Selecting from crystals that contain silver by density

Among 11 crystals that contain silver, we look for one with a density of 7.15 g/cm³, within 0.40 g/cm³. The density is calculated with PBEsol in VASP 6.6.1 for one candidate after another.

Each candidate's mean atomic mass is already available. The table below collects these values.

```
candidate   structure  mean atomic mass (u)
LiAg2       CdI2 type                    74
LiAgH2F4         P2/m                    24
CrAgMoBiO8        I-4                    49
CdAg3        P6_3/mmc                   109
Cs2GaAgCl6     P4/mmm                    66
Ba2LaAg5O6       C2/m                    75
CoAg           P4/mmm                    83
AgIrRu2          Pmm2                   126
Al2CuAg2          R3m                    67
Ta7Ag           Im-3m                   172
Mg2AlAgSe4      I-42m                    62
```

To choose the next candidate, we use a trend seen in earlier results for crystals that contain silver: where the mean atomic mass is higher, the density is mostly higher as well.

1. Starting with CdAg3, we obtain 10.45 g/cm³.
2. Since we are above the target, we choose a crystal with a lower mean atomic mass. Ba2LaAg5O6, at 75 u, gives 7.47 g/cm³.

This value is within the tolerance, so this crystal is the one we wanted.